Which of these 16 films that contain sulfur has an ionisation energy of 5.719 eV, within 0.060 eV? The ionisation energy is calculated with PBE in VASP, one candidate at a time. All geometries were relaxed with PBEsol first, and the values here were calculated on those.

From earlier calculations, the candidates have the following values of band gap:

| candidate | crystal structure | film | band gap (eV) |
|---|---|---|---|
| AgGaS2(110) | I-42d | 8.0 Å | 1.722 |
| Zn2SeS(11-20) | R3m | 5.8 Å | 2.180 |
| PbS2(100) | I4/mcm | 12.1 Å | 0.401 |
| AgBiS2(11-20) | R-3m | 4.0 Å | 1.330 |
| Sn3Se2S(10-10) | P-3m1 | 7.2 Å | 0.675 |
| Ba3Pb2S5(110) | – | 11 Å, Pb at the surface | 0.629 |
| PdSeS(100) | Pca2_1 | 5.8 Å | 0.727 |
| Zn2SO(110) | P4/mmm | 9.5 Å | 0.621 |
| NaLiS2(010) | C2/m | 6.9 Å | 0.943 |
| SnSeS(110) | Imma | 5.3 Å | 1.021 |
| Be3CdSeS3(11-20) | R3m | 9.0 Å | 1.750 |
| Pb4SeS3(10-10) | R-3m | 6.1 Å | 0.432 |
| Zn2Cd3Se2S3(11-20) | R3m | 4.1 Å | 2.217 |
| CdS(10-10) | wurtzite | 3.6 Å | 2.023 |
| Pb5TeSeS3(11-20) | R3m | 6.4 Å | 0.597 |
| CdSO4(100) | Pmn2_1 | 16.3 Å | 3.039 |

In earlier results for films that contain sulfur, the ones with a larger band gap have mostly had a higher ionisation energy too. We use this to pick the next candidate.

The first candidate is SnSeS(110), with an ionisation energy of 5.642 eV. Since that is too low, we pick AgBiS2(11-20), whose band gap is larger at 1.330 eV. Its result is 4.679 eV. The rule of thumb fails for AgBiS2(11-20), whose result is further from the target. So the band gap alone isn't enough, and the search continues. Since that is too low, we pick Zn2Cd3Se2S3(11-20), whose band gap is larger at 2.217 eV. Its result is 5.867 eV. A straight line through the last two results puts the target at a band gap of about 2.106 eV. Of the crystals left, Zn2SeS(11-20) comes nearest (2.180 eV) and gives 5.777 eV. This is the crystal the search was after, found after four runs.